The aim is an ionisation energy of 5.397 eV (tolerance 0.010 eV) for CdHgTeSe (P3m1), to be reached by adjusting the thickness of a film with (11-20) faces. All runs are carried out with GPAW at the PBE level. Only the settings 4.5, 6.8, 9.1 and 11.4 Å can be used for runs.

The search is begun at 6.8 Å, where 5.456 eV is found. The value is above the target, and the direction of change is not yet known, so 11.4 Å is tried next. It gives 5.255 eV. Between 6.8 Å and 11.4 Å the target must be crossed, so 9.1 Å is taken next, with the result 5.404 eV. With this result inside the tolerance, the search is complete after three runs.